# Search over share of Se replaced by S for a wanted volume per atom of SnSe (rock salt)

Calculations with PBEsol in SIESTA were used to find the share of Se replaced by S at which SnSe (rock salt) has a volume per atom of 24.0 Å³, within 0.1 Å³. Calculations are restricted to the settings 0, 25, 50, 75 and 100 %, and no others can be run.

The search was started at 50 %, where 25.5 Å³ was obtained.

Too high a value was obtained, and one run does not show which way to go. A second run at 100 % gave 24.0 Å³.

With this result the target of 24.0 Å³ is reached within the tolerance, and the search was ended after two runs.